# Identifying, among crystals that contain bismuth, a crystal of given band gap

The task is to find which of 10 crystals that contain bismuth has a band gap of 1.025 eV, within 0.100 eV. The band gap is calculated for one candidate at a time with mBJ in VASP. Geometries were taken from a prior relaxation with r2SCAN. The following table lists the mean atomic mass, already known, for each candidate.

```
candidate	structure	mean atomic mass (u)
NaBiSO	I4_1md	70.01
ScGeBiTe2S2	Imm2	92.27
TaBiO4	P-4m2	75.65
GeBi2Te2S2	Imm2	115.70
GaBiTeS2	Imm2	94.08
Os2Bi2O7	Fd-3m	82.76
LaAl2BiO6	P-3m1	49.78
Mg3Bi2	P-3m1	98.17
Li2BiSbTe4	Pmma	106.88
Sr2NbBiO6	I4/m	57.31
```

Within crystals that contain bismuth, earlier results associate a higher mean atomic mass mostly with a smaller band gap, which guides the choice.

The first calculation, for LaAl2BiO6, gives 3.446 eV.

As the result lies above the target, ScGeBiTe2S2 is chosen next for its higher mean atomic mass of 92.27 u. It yields 0.000 eV.

A straight line through the last two results places the target at a mean atomic mass of about 79.63 u. Of the remaining candidates, Os2Bi2O7 comes closest, at 82.76 u, and gives 0.000 eV.

The result is too low. The next candidate therefore has a lower mean atomic mass: NaBiSO, at 70.01 u, which gives 1.085 eV.

With this result the target of 1.025 eV is met within the tolerance, and the search among the crystals ends here.